### Fermi velocity of CoPdSO (R3m) as a function of biaxial strain in the (11-20) plane

This record follows a search for the biaxial strain in the (11-20) plane that brings the Fermi velocity of CoPdSO (R3m) to 2.582 ×10⁵ m/s, within 0.040 ×10⁵ m/s. All runs used PBE in CP2K 2026.2. Results can be looked up for the settings -2, -1, 0, +1 and +2 %, but not for any intermediate setting.

At 0 %, the first run gives 2.805 ×10⁵ m/s. The result is above the target. A single run does not tell us the direction, so a second one follows at +1 %, giving 2.602 ×10⁵ m/s. With this result the target of 2.582 ×10⁵ m/s is met, and the search ends.